### Finding the share of Y replaced by Sc that gives YPtSb (half-Heusler) a target maximum zone-centre vibration frequency

At which share of Y replaced by Sc does the maximum zone-centre vibration frequency of YPtSb (half-Heusler) reach 200.6 cm⁻¹, within 2.0 cm⁻¹? I answer this with PET-OMAD-S calculations in UPET. Runs were possible only at 0, 25, 50, 75 and 100 %, so the answer is limited to these settings.

Starting at 25 %, I get 226.9 cm⁻¹. The value is too high. With only one run the direction is unknown, so I try 75 % next, which gives 241.5 cm⁻¹. I turn to the other side with 0 %, as the last step went the wrong way. This gives 201.5 cm⁻¹. This falls within the tolerance, so I ended the search.